VPBr (single layer): the biaxial strain in its plane that gives a maximum atomic spin moment of 0.181 μB within 0.007 μB is sought. Each run uses PBE in GPAW 26.7.0. The crystal structures used here had been relaxed with PBEsol. Runs are possible only at -1, 0, +1 and +2 %.

The first calculation, at 0 %, returns 0.230 μB. The value is above target. To find the direction, a second run at +1 % gives 0.182 μB. This is within tolerance of the target, so the search ends.